Target mean nearest-neighbour distance for LaSb (rock salt): search over thickness of a film with (001) faces

Calculations with PBEsol in the unnamed code are used to determine the thickness of a film with (001) faces at which the mean nearest-neighbour distance of LaSb (rock salt) equals 3.1876 Å, within 0.0010 Å. Calculations are available only at the following settings: 6.5, 9.8, 13.1 and 16.4 Å.

A first calculation at 6.5 Å gives 3.1665 Å. The first run used the extreme setting at one end of the available range, and its value was already too low. Only settings on one side of it could therefore raise the value, and the next run used 13.1 Å, which gave 3.1877 Å. This meets the target within the tolerance. In total, two runs were needed.